**A search over pressure for a given change in volume per atom in In2Co (Fddd)**

We want to find the pressure at which In2Co (Fddd) has a change in volume per atom of -2.2 %, within 0.3 %. The runs are done with r2SCAN+rVV10, using the unnamed code. It is worth stating the constraint explicitly: the only settings available for runs are 2.5, 5, 7.5 and 10 GPa.

The first calculation is done at 7.5 GPa. It gives -6.0 %. That is too low, and from one run we cannot tell which way to go. So we try 2.5 GPa as well, which gives -2.3 %. The result is close enough to the target of -2.2 %, and no further runs are needed.